### Finding the thickness of a film with (001) faces that gives GeO2 (P4_12_12) a wanted minimum direct gap

The question here concerns GeO2 (P4_12_12): what thickness of a film with (001) faces brings its minimum direct gap to 2.068 eV, give or take 0.005 eV? Calculations with PBEsol, carried out in GPAW 26.7.0, provide the answer. Before these calculations, the crystal structures had been relaxed with a different method, namely PBE. A run is possible at each of 5.5, 7.3, 9.1 and 11 Å, and these are the only settings we can use.

At 11 Å, the initial run gives a value of 2.037 eV.

With the first setting at the end of the range giving a value that is too low, there is only one direction left in which to look. The search therefore continues with 9.1 Å, which yields 2.067 eV.

This lies within the tolerance of the target, so the search ends here.